Looking for the pressure that gives B5As3N2 (Imm2) a lattice parameter c of 4.2901 Å (within 0.0040 Å). Using GFN1-xTB in tblite. Settings are limited to 0, 4, 8, 12 and 16 GPa. Other values cannot be run.

Initial setting 12 GPa. Got 4.2194 Å. 4 GPa is next, because pressure usually shortens the lattice parameters and the value so far is too low. It gives 4.2631 Å. From a straight line through the last two results: about -0.9 GPa. Nearest setting, 0 GPa, gives 4.2879 Å. Target met. 0 GPa gives 4.2879 Å. Total: three runs.